Matching a wanted minimum optical phonon frequency among crystals of three elements

We look among 16 crystals of three elements for a minimum optical phonon frequency of 135 cm⁻¹, within 5 cm⁻¹. The minimum optical phonon frequency is computed for a single candidate at a time, using MACE-MPA-0 in MACE.

For each candidate, the bulk modulus comes from earlier calculations. They are listed here.

```
candidate	structure	bulk modulus (GPa)
Ni3PtSi8	R-3m	151
Zr3HfN4	Pm-3m	258
TaNb7P8	Fmm2	197
Mg3HgO4	Cm	94
Zr3HfS8	Pm	72
ZrNb5C6	C2/m	320
Ta2VAl9	Fmmm	151
VNiSi4	R-3m	110
Hg4Se3S	Cm	41
Zr2ZnPt	P4mm	126
CoNiCu2	R-3m	165
Zr3Ta5N8	Amm2	311
V3Cu3Sn2	P-6m2	111
ScGaO3	R32	177
TiIrAs	half-Heusler	195
ZrGeO4	P2/c	158
```

Earlier results for crystals of three elements show a pattern. Those with a higher bulk modulus mostly have a higher minimum optical phonon frequency. This guides the choice of the next candidate.

The search begins with CoNiCu2. The calculation gives 87 cm⁻¹. Too low. Zr3HfN4 has a higher bulk modulus, namely 258 GPa, so it comes next. It gives 107 cm⁻¹. That is too low. So the next crystal should have a higher bulk modulus. We pick Zr3Ta5N8, with 311 GPa. It gives 92 cm⁻¹. The rule of thumb fails for Zr3Ta5N8. Its result lies further off. Clearly the bulk modulus is not the only factor, so the search goes on. To bring the value up, we need a higher bulk modulus. ZrNb5C6 has 320 GPa and gives 136 cm⁻¹. The result is within the tolerance of the target value. This crystal is the answer.